Adjusting the pressure to set the band gap of H4C8N (P-1)

In this section, the pressure was sought at which the band gap of H4C8N (P-1) reached 1.486 eV to within 0.020 eV. The runs were made with TPSS in VASP. All structures used here had first been relaxed with HSE06+D3. Only the settings 0, 1, 2, 3 and 4 GPa were open to calculation.

The value obtained in the first run, at 0 GPa, was 1.598 eV. The first run used the extreme setting at one end of the available range, and its value was already too high. Only settings on one side of it could therefore bring the value down, and the next run used 2 GPa, which gave 1.389 eV.

A straight line through the two most recent runs met the target at roughly 1.1 GPa. Since 1 GPa was the nearest available setting, it was taken next. It gave 1.480 eV. This was within the tolerance: 1 GPa gave 1.480 eV, and the target of 1.486 eV was reached after three runs.

For reference, every run of this search is collected below in chronological order.

```
pressure (GPa)  band gap (eV)
0                       1.598
2                       1.389
1                       1.480
```